**Screening crystals of four elements by volume per atom**

Which of 10 crystals of four elements has a volume per atom of 13.927 Å³, to within 0.400 Å³? We calculate the volume per atom one candidate at a time with MACE-MPA-0+D3(BJ) in MACE 0.3.16. We already know the mean atomic mass of all candidates. It is listed here.

| candidate | structure | mean atomic mass (u) |
|---|---|---|
| Mg3ZnCd4Te8 | I-4m2 | 101 |
| Al2Ga3InAs6 | C222 | 69 |
| Pt2SnSe3S3 | Cm | 94 |
| Mo3Te2Se3S | Cm | 90 |
| TiSnPb2O6 | Fm-3m | 68 |
| Ba2TaBiO6 | R-3 | 76 |
| Si2GeCO8 | P3 | 22 |
| La2ZnPbO6 | P4/mmm | 65 |
| CuBiSCl2 | Cmcm | 75 |
| GaInAsP | Pmm2 | 73 |

For crystals of four elements, earlier results suggest that the mean atomic mass and the volume per atom tend to rise together. That helps in choosing which candidate to try. Our first choice is Mg3ZnCd4Te8, with a result of 33.549 Å³. Since the value is too high, we move to Si2GeCO8, which has a lower mean atomic mass (22 u). The result is 13.953 Å³. This is the crystal we were after, which ends the search after two runs.